This search covers 11 crystals that contain sulfur, and the aim is a formation energy of −0.1875 eV/atom within 0.0400 eV/atom. Candidates are calculated one by one with PBE+D3(BJ) in VASP. Listed below is the volume per atom of every candidate, as obtained in earlier calculations.

```
candidate           volume per atom (Å³)
Bi4SeS (P-3m1)                     29.33
Sb4Te2Se3S (Cm)                    27.59
Bi4TeSe3S2 (Cm)                    28.32
VSnSe2S2 (P3m1)                    21.09
GaTlSeS (P3m1)                     26.03
Ta2WMoS8 (Cm)                      18.06
TiSeS (Imm2)                       19.72
Hf3TeSe2S3 (P31m)                  23.87
TiMo3S8 (Imm2)                     17.38
GaGeSnSb3S8 (Pm)                   23.71
ReMoSe2S2 (P2_1/m)                 18.35
```

In earlier results for crystals that contain sulfur, the formation energy is mostly higher where the volume per atom is larger. This is used to choose the next candidate.

1. A first calculation, for TiSeS, yields a formation energy of −1.1248 eV/atom.
2. The value lies below the target, so the search turns to a larger volume per atom and takes Bi4TeSe3S2, at 28.32 Å³. This gives −0.3563 eV/atom.
3. Too low. Next comes Bi4SeS, whose volume per atom is larger, at 29.33 Å³, and its result is −0.1946 eV/atom.

Here the search stops, since this crystal meets the target within the tolerance.